### Finding the pressure that gives Ta2NbAsO10 (Pm) a chosen change in volume per atom

The question here is at which pressure the change in volume per atom of Ta2NbAsO10 (Pm) reaches -7.2 %, within 0.3 %. We answer it with PBE calculations in the unnamed plane-wave code. Keep in mind that runs are possible only at 5, 10, 15 and 20 GPa, and at no other setting.

First we try 20 GPa. The result is -9.3 %.
Starting at the edge of the available settings gave a value below what we want. Nothing lies past that edge, so the search can only continue inward, with 10 GPa. That run gives -5.4 %.
Putting a straight line through the last two results puts the target at roughly 14.6 GPa. The closest setting is 15 GPa, and there we get -7.4 %.
This result is close enough to the target of -7.2 %, which ends the search.